We want the pressure at which the lattice parameter b of LaHfNO2 (Pmma) reaches 3.9371 Å, within 0.0040 Å, and we find it with MACE-MPA-0+D3(BJ) calculations in MACE 0.3.16. The runs are limited to 0, 3, 6, 9 and 12 GPa, and nothing in between.

Running first at 0 GPa, we get 3.9688 Å.

Right now we are too high. Here the physics helps: pressure usually shortens the lattice parameters. That points us to 6 GPa, which gives 3.9279 Å.

With the target trapped between 0 GPa and 6 GPa, we run 3 GPa next, which gives 3.9476 Å.

Between 3 GPa and 6 GPa there is no other setting, and the target of 3.9371 Å lies between their results. Neither is within the tolerance, so we report the closer one, 6 GPa, with 3.9279 Å. Linear interpolation puts the target at about 4.6 GPa.